**The density of states near the Fermi level of MgCu5S6 (Cm) as a function of share of Cu replaced by Al: locating a target value**

At which share of Cu replaced by Al does MgCu5S6 (Cm) reach a density of states near the Fermi level of 0.69 states/eV per atom, within 0.01 states/eV per atom? We determine this by PBE calculations with the unnamed code. Each run must use one of the settings 0, 6.67, 10 and 20 %. Other settings are not available.

The first run, at 6.67 %, gives 0.72 states/eV per atom. The value is above the target. A single run does not show the direction, so we try 20 % next and obtain 0.62 states/eV per atom. From a linear estimate through the two most recent runs, the target should lie at about 10.7 %. The next run is at 10 %, the nearest available setting, and gives 0.69 states/eV per atom. The result is within the tolerance, which completes the search. In total we made three runs.